The task was to identify, among 13 crystals that contain oxygen, a crystal with a band gap of 3.18 eV ± 0.10 eV. I calculated candidates one by one using r2SCAN+rVV10 in the unnamed code. From earlier calculations I already have the formation energy for every candidate, as shown in the following table.

```
candidate    structure  formation energy (eV/atom)
Ba4Zr5SnO15       Cmmm                     -3.4406
Ti3Pb2O8          C2/m                     -2.7502
SnSb2O6             R3                     -1.3739
SnO             P4/nmm                     -1.4270
NiCu3O4           Fmmm                     -0.8685
In2Ge2O5         P-3m1                     -1.1673
SrCaZrSnO6       F-43m                     -3.0209
BaCaWPbO6          I-4                     -2.6690
SnSiO4            Immm                     -2.3077
WMoO6           Pmn2_1                     -2.1638
HfTiPb2O6         P4mm                     -2.7086
Zr4C3O            Cmmm                     -1.6036
InMoO4            Cmmm                     -2.0096
```

To choose among the candidates, I rely on earlier results for crystals that contain oxygen, which show that those with a higher formation energy mostly have a smaller band gap.

1. I began with SrCaZrSnO6, whose band gap I calculated as 4.75 eV.
2. To bring the value down, I picked WMoO6, with a higher formation energy (-2.1638 eV/atom), and got 1.72 eV.
3. By a linear estimate from the last two results, the target corresponds to a formation energy near -2.5768 eV/atom. The closest candidate left is BaCaWPbO6, at -2.6690 eV/atom. It gave 3.09 eV.

This crystal is the one I was looking for.